Among 9 crystals of two elements, we look for a band gap of 4.89 eV, allowing 0.20 eV. Candidates are calculated one after another with PBEsol+SOC in VASP. For all candidates, the mean atomic mass is known in advance:

```
candidate  structure  mean atomic mass (u)
NaCl       rock salt                 29.22
HfSe         WC type                128.73
MgSe        wurtzite                 51.64
HfO2        P4_2/nmc                 70.16
SiO2           Fd-3m                 20.03
PtSb       NiAs type                158.42
BeAu            R-3m                102.99
PbSe       rock salt                143.09
HfO2        fluorite                 70.16
```

In earlier results for crystals of two elements, candidates with a higher mean atomic mass were mostly those with a smaller band gap. This informs which one we try next. We start with HfSe, which gives 0.00 eV. The result is below the target. Next is NaCl, with a lower mean atomic mass of 29.22 u, giving 4.96 eV. This is the crystal we were after, which completes the search.